The aim is to find the strain along [0001] under uniaxial stress that brings the minimum direct gap of GeTe (R3m) to 1.128 eV, with a tolerance of 0.006 eV. Runs were done with HSE06 in the unnamed plane-wave code. Geometries were taken from a previous relaxation with r2SCAN. Only a fixed set of settings can be used for the runs, namely 0, +1.2, +2.4 and +3.6 %.

Starting at 0 %, the result is 1.088 eV. The first run was made at an extreme of the available settings, and its result was too low. Only settings on one side therefore remain, so +2.4 % was tried next. This gave 1.168 eV.

The linear estimate based on the last two points is about +1.2 %. Since +1.2 % is the nearest setting that can be used, it was run next and yields 1.130 eV. That lies within the tolerance, and no further runs were needed.

The runs are summarized in the following table, in chronological order.

| strain (%) | minimum direct gap (eV) |
|---|---|
| 0 | 1.088 |
| 2.4 | 1.168 |
| 1.2 | 1.130 |